This memo reports a search among 10 crystals of space group P-1 for one with a minimum direct gap of 1.800 eV, to within 0.030 eV. Candidates are calculated one after another with LDA using SIESTA. The crystal structures had been relaxed with HSE06+D3 before these calculations. Each candidate's mean atomic mass is available beforehand, as listed here.

| candidate | mean atomic mass (u) |
|---|---|
| HC4NCl | 14.07 |
| HC4IN | 27.14 |
| NbS3 | 47.27 |
| H5C5N3O | 8.79 |
| H2C7S6 | 18.56 |
| H4C8N | 8.78 |
| HC4BrN | 20.42 |
| H3C4S2NO | 13.20 |
| PdH12C12N2Cl4 | 13.95 |
| H5C5SN3 | 9.94 |

For crystals of space group P-1, earlier results link a higher mean atomic mass to a smaller minimum direct gap in most cases. The choice of candidates follows that trend. Run 1: HC4NCl, with 1.633 eV. That is too low, so a crystal with a lower mean atomic mass is next: H5C5N3O, with a mean atomic mass of 8.79 u. It gives 2.209 eV. From the last two results, a linear estimate calls for a mean atomic mass of roughly 12.54 u. Next is H3C4S2NO, with 13.20 u, returning 1.203 eV. On a linear estimate, the target corresponds to a mean atomic mass of about 10.58 u. Running H5C5SN3, the closest remaining candidate at 9.94 u, gives 1.798 eV. That matches the target of 1.800 eV, and the search ends after four runs.